## Target ionisation energy for Li2PdH4 (I4/mmm): search over thickness of a film with (101) faces

At which thickness of a film with (101) faces does the ionisation energy of Li2PdH4 (I4/mmm) come to 5.89 eV, within 0.01 eV? Calculations with SCAN in VASP 6.6.1 are used to answer this. The crystal structures had been relaxed beforehand with PBE. Runs can be performed at 3.7, 7.4, 11 and 14.7 Å, and at no other setting.

Run 1 is made at 14.7 Å and gives 5.68 eV.

The first run used the extreme setting at one end of the available range, and its value was already too low. Only settings on one side of it could therefore raise the value, and the next run used 11 Å, which gave 5.72 eV.

The last change moved toward the target but fell short, so the next run is at 7.4 Å, further in the same direction. It gives 5.78 eV.

The result approached the target without reaching it. The next run, at 3.7 Å, continues in that direction and gives 5.89 eV.

This lies within the tolerance of the target value, and the search ends here.